To find the pressure that gives Al2Cu (I4/mcm) a lattice parameter a of 5.92 Å (within 0.01 Å), I ran LAMMPS with EAM at several settings. Keep in mind that the settings are limited to 0, 2.5, 5 and 7.5 GPa.

I started at 0 GPa. That gave 6.00 Å.
So far the value is too high. Since pressure usually shortens the lattice parameters, the next setting should be 5 GPa. It gives 5.92 Å.
This lies within the tolerance of the target. The search took two runs.